Tuning the mean nearest-neighbour distance of Zr2HfPb3O9 (P3m1) by biaxial strain in the (0001) plane

Using VASP 6.6.1 with PBEsol, we search for the biaxial strain in the (0001) plane giving Zr2HfPb3O9 (P3m1) a mean nearest-neighbour distance of 2.101 Å, within 0.001 Å. The available settings are -1.5, 0, +1.5 and +3 %, and runs are limited to these.

Starting at 0 %, the calculation yields 2.108 Å. It is known that stretching a crystal usually moves its atoms apart. As the current value is too high, the search moves to -1.5 % and obtains 2.101 Å. This lies within the tolerance of the target, so the search ends after two runs.